**Tuning the band gap of ZrHfO4 (Pc) through the biaxial strain in the (100) plane**

We searched for the biaxial strain in the (100) plane that gave ZrHfO4 (Pc) a band gap of 3.961 eV, within 0.010 eV. The calculations used PBE in ABINIT. A prior relaxation with LDA supplied the crystal structures. The answer had to come from runs at -2, -1, 0, +1 and +2 %. Those were the only settings allowed.

A first run at -2 % came out at 4.011 eV.

The first run had used the setting at one end of the range. Its result was too high. Only settings on one side were left. The next was 0 %. It gave 3.897 eV.

The linear estimate from the last two runs was about -1.1 %. The nearest setting we could use was -1 %. There the value was 3.956 eV.

The target was 3.961 eV, and this result fell within the tolerance. The search ended.